PBE calculations in Quantum ESPRESSO 7.5 locate the biaxial strain in the (11-20) plane that gives ZrRuC (P-62m) a density of 9.128 g/cm³, within 0.030 g/cm³. The setup permits calculations at -2.4, -1.2, 0, +1.2 and +2.4 % and at no other settings.

Starting at 0 %, the result is 8.890 g/cm³. The current result is too low, and stretching a crystal usually lowers its density. The search therefore tries -2.4 % next and obtains 9.127 g/cm³. This is close enough to 9.128 g/cm³ to meet the tolerance, so no further runs follow.